**Selecting from crystals of space group R3 by lattice parameter a**

Among 13 crystals of space group R3, we look for a lattice parameter a of 5.6169 Å, within 0.0200 Å. The lattice parameter a of each candidate is calculated in turn, with AM05 in SIESTA 5.4.2. Here are the candidates together with their known mean atomic mass.

```json
[
  {"candidate": "MgHfBi2O6", "mean atomic mass (u)": 72},
  {"candidate": "Ti2FeRuO6", "mean atomic mass (u)": 35},
  {"candidate": "Li2BiSbO6", "mean atomic mass (u)": 44},
  {"candidate": "Y3ScO6", "mean atomic mass (u)": 41},
  {"candidate": "Sc2RuBiO6", "mean atomic mass (u)": 50},
  {"candidate": "Al2RuBiO6", "mean atomic mass (u)": 46},
  {"candidate": "AlGaIn2O6", "mean atomic mass (u)": 42},
  {"candidate": "Li2BiAsO6", "mean atomic mass (u)": 39},
  {"candidate": "NaLiTaNbO6", "mean atomic mass (u)": 40},
  {"candidate": "Li2BiPO6", "mean atomic mass (u)": 35},
  {"candidate": "FeRuBi2O6", "mean atomic mass (u)": 67},
  {"candidate": "AlIn3O6", "mean atomic mass (u)": 47},
  {"candidate": "Co3NiSi4", "mean atomic mass (u)": 43}
]
```

For crystals of space group R3, earlier results give a useful rule: the mean atomic mass and the lattice parameter a mostly rise together, so a higher mean atomic mass points to a larger lattice parameter a. We let this guide the search.

We begin with Ti2FeRuO6, which gives 4.9559 Å. That is too low, so we turn to a crystal with a higher mean atomic mass: FeRuBi2O6, with 67 u. It gives 5.6539 Å. Too high. We therefore choose Sc2RuBiO6, with a lower mean atomic mass of 50 u, and obtain 5.4446 Å. After three runs, the search ends without a match. The results so far, together with the rule that guided the search, place the wanted crystal at a mean atomic mass between 50 u and 67 u, but none of the untried candidates falls in that range. The closest result was that of FeRuBi2O6, at 5.6539 Å.